Using PBE in CP2K 2026.2, we looked for the pressure at which the change in volume per atom of TiN (rock salt) comes to -1.11 %, allowing a deviation of 0.08 %. The available runs are restricted to 1.5, 3, 4.5 and 6 GPa, and intermediate settings were not computed.

The first run, at 4.5 GPa, gives -1.57 %. That falls short of the target. To learn which way to move, we ran a second calculation at 3 GPa, with a result of -1.06 %. With this the target of -1.11 % is met within the tolerance, and the search is complete. An interpolation between the runs puts the point of exactly -1.11 % near 3.15 GPa.